### A hunt through crystals of four elements for a given density

Candidate by candidate, PBE calculations in the unnamed plane-wave code test 13 crystals of four elements for a density within 0.2 g/cm³ of 7.3 g/cm³. The search can draw on the mean atomic mass, known for all candidates and listed below.

```
candidate    structure  mean atomic mass (u)
Sc3Al2GaN6          R3                 28.55
Al2GaSb2As        Imm2                 73.69
Ti2TaVO8            P1                 37.97
Li2TiCoO4           Cm                 23.08
Mn3Ru3AsP2       P-62m                 67.21
GaInCuO4           R3m                 44.58
SrCa2Pd3O6        Cmmm                 48.59
Mg2Cd2TeSe3       P3m1                 79.74
TaAlSn2O6       P4/mmm                 54.13
Mg2ZnCuO4          R3m                 30.19
Sc2Ni3Ru3C2      P-4m2                 59.32
GaTlCo4Re2        R-3m                110.28
La2FeBiO6          R-3                 63.86
```

Among crystals of four elements, a higher mean atomic mass mostly goes with a higher density, according to earlier results. The search uses this to pick its next candidate. The search starts with SrCa2Pd3O6. Its density is 6.0 g/cm³. Too low. We turn to Sc2Ni3Ru3C2, whose mean atomic mass is higher at 59.32 u, and obtain 7.8 g/cm³. A straight line through the last two results puts the target at a mean atomic mass of about 56.34 u. Of the remaining candidates, TaAlSn2O6 comes nearest with 54.13 u, and it gives 7.3 g/cm³. This crystal fits the target, and the search finishes after three runs.